**Finding the biaxial strain in the (010) plane that gives Bi2Se3 (Pnma) a chosen density**

This part searches for a value of the biaxial strain in the (010) plane that brings the density of Bi2Se3 (Pnma) to 8.165 g/cm³. Results within 0.010 g/cm³ count as a match. The method is PBE+D3(BJ), and the program is VASP. We were limited to runs at -2.4, -1.6, -0.8 and 0 %.

I started at 0 %. This gives 7.924 g/cm³. So far the result is too low. Since stretching a crystal usually lowers its density, the next setting should be -0.8 %. The run with -0.8 % gives 8.007 g/cm³. Following a straight line through the last two points, the target lies near -2.32 %. The next run is therefore at -2.4 %. It gives 8.162 g/cm³. This result is within the tolerance of the target. The search ends here.